The task is to find, among 12 crystals of three elements, a crystal whose minimum direct gap is 2.694 eV within 0.080 eV. Calculations with PBE+D2 in Quantum ESPRESSO 7.5 treat one candidate after another. Each crystal structure had been relaxed with PBEsol beforehand. The table below gives the known mean atomic mass of every candidate.

\begin{tabular}{lrr}
\hline
candidate & structure & mean atomic mass (u) \\
\hline
Al4GaP5 & Imm2 & 33 \\
YAlN2 & P3m1 & 36 \\
MgZnO2 & R-3m & 30 \\
ScNbO4 & P2/c & 34 \\
MgZnO2 & Cm & 30 \\
LiSbS2 & R-3m & 48 \\
NaNbO3 & Cmcm & 33 \\
GaAlN2 & R3m & 31 \\
MgZn5S6 & Pmm2 & 45 \\
ScInN2 & P4/mmm & 47 \\
Ga3AsP2 & Imm2 & 58 \\
MgV2O6 & C2/m & 25 \\
\hline
\end{tabular}

Among crystals of three elements, a higher mean atomic mass has mostly gone with a smaller minimum direct gap in earlier results, and the search uses this. The first candidate is MgZn5S6, with a minimum direct gap of 2.344 eV. The last value is too low. A lower mean atomic mass points to YAlN2, at 36 u, which gives 2.467 eV. Since the value falls short of the target, Al4GaP5 follows, with a lower mean atomic mass of 33 u. It yields 1.630 eV. Against the rule of thumb, Al4GaP5 lies further from the target. Other factors than the mean atomic mass play a part, and we go on. To raise the result, we choose MgV2O6, whose mean atomic mass of 25 u is lower. The calculation gives 2.721 eV. This result lies within the tolerance, which identifies the crystal being searched for.